Question: at which pressure does the Fermi velocity of ZnPbTe2 (R-3m) reach 6.029 ×10⁵ m/s, within 0.030 ×10⁵ m/s? Answered by calculations with PBE in FLEUR MaX-R8.1. All structures had been relaxed with r2SCAN prior to the calculations. Settings that can be run are limited to 0, 1, 2, 3 and 4 GPa.

Run 1, at 4 GPa, gives 6.277 ×10⁵ m/s. The starting setting was the end of the available range, and its value was too high. The search can move in one direction only. Next: 2 GPa, giving 5.962 ×10⁵ m/s.

The target lies between the results at 2 GPa and 4 GPa. Next run at 3 GPa, between them: 6.122 ×10⁵ m/s. 2 GPa and 3 GPa are adjacent settings. The target 6.029 ×10⁵ m/s lies between their results, but neither is within tolerance. Closest: 2 GPa, with 5.962 ×10⁵ m/s. Linear interpolation between the two reaches the target at about 2.4 GPa.